We wanted to find the share of Cu replaced by Ag at which CuI (zinc blende) had a maximum zone-centre vibration frequency of 152.3 cm⁻¹, give or take 2.0 cm⁻¹. For that we ran PBEsol in VASP 6.6.1. Only the settings 0, 25, 50, 75 and 100 % are admissible for the calculations.

We opened with a run at 50 %. It returned 144.1 cm⁻¹.

The value was below the target, but a single point did not show the direction, so we tried 75 % next and got 139.4 cm⁻¹.

From the last two runs, a linear estimate gave about 6 %. We could not run exactly there, so we took 0 % and got 155.6 cm⁻¹.

The linear estimate from the last two runs put the target at about 15 %, so we went to 25 %, the nearest available setting. That gave 151.0 cm⁻¹.

That was within the tolerance, so we stopped there.